We look for a crystal with a Young's modulus of 162.19 GPa, give or take 8.00 GPa, among 14 crystals that contain yttrium. Each candidate is calculated in turn with MACE-MPA-0 in MACE. The candidates and their volume per atom, as known from earlier calculations, are these:

| candidate | structure | volume per atom (Å³) |
|---|---|---|
| LuYInNi2 | Amm2 | 20.13 |
| Y2Sc2GaN5 | R3m | 12.41 |
| YGa2InO6 | P-3m1 | 12.39 |
| LuYAl2O6 | Pm | 11.73 |
| CaY2Se4 | spinel | 31.39 |
| Y2Se2S | P-6m2 | 30.37 |
| Y2ZnO4 | R3m | 14.90 |
| Y3InN | Pm-3m | 22.63 |
| Y3AlN4 | R-3m | 13.16 |
| YSc3Ga2N6 | Cm | 13.88 |
| Y2ZrO5 | Cmcm | 16.11 |
| YSc4GaN6 | P2/c | 11.82 |
| Y2O3 | Pnma | 13.18 |
| La2LuYO6 | P2_1/c | 15.06 |

In crystals that contain yttrium, as earlier results show, the Young's modulus mostly decreases as the volume per atom becomes larger. This served as our guide in the search. The search begins with Y2ZrO5. Its Young's modulus is 121.69 GPa. The last result falls short, so we go to YGa2InO6, where the volume per atom is smaller (12.39 Å³). The calculation gives 181.74 GPa. A straight-line estimate through the latest two results gives a volume per atom of about 13.60 Å³. Of the candidates not yet calculated, YSc3Ga2N6 lies nearest, at 13.88 Å³, and yields 116.00 GPa. The next candidate is chosen with a straight line through the last two results, which meets the target at a volume per atom of about 12.83 Å³. This is closest to Y3AlN4 (13.16 Å³), which gives 216.61 GPa. The result is above the target. We therefore pick Y2O3, whose volume per atom is larger at 13.18 Å³, and obtain 163.27 GPa. Since this crystal meets the target, we stop here.